**Adjusting biaxial strain in the (110) plane to set the in-plane stress of Hf2SiGeO8 (I-4)**

Target: in-plane stress of Hf2SiGeO8 (I-4) equal to −5.04 GPa, tolerance 1.00 GPa. Variable: biaxial strain in the (110) plane. Method: PBE. Program: VASP. Runs are available only at the following settings: -3, -1.5, +1.5 and +3 %.

The initial calculation at +1.5 % yields 5.34 GPa. Because more stretching needs more tensile stress, and the value obtained so far is too high, the search moves to −3 %. This run gives −11.25 GPa.

Assuming a linear dependence between the last two runs gives −1.3 %. The closest setting available, −1.5 %, yields −5.67 GPa. This meets the target within the tolerance, which concludes the search.

The following table lists the runs above in the order in which they were made.

| strain (%) | in-plane stress (GPa) |
|---|---|
| 1.5 | 5.34 |
| −3 | −11.25 |
| −1.5 | −5.67 |